## Finding the biaxial strain in the (001) plane that gives Sr2HfTiO6 (Amm2) the wanted density

To find at which biaxial strain in the (001) plane the density of Sr2HfTiO6 (Amm2) comes to 6.458 g/cm³, within 0.020 g/cm³, we ran calculations with PBEsol in VASP. Only the settings -2, -1, 0, +1 and +2 % can be used for the calculations.

The search begins at 0 %. The result is 6.385 g/cm³. With the result too low, the choice of the next setting follows from the fact that stretching a crystal usually lowers its density. Running -2 % gives 6.541 g/cm³. The straight line through the last two points crosses the target at about -0.9 %. Running at -1 %, the closest available setting, gives 6.462 g/cm³. That result is close enough to 6.458 g/cm³, and the search stops.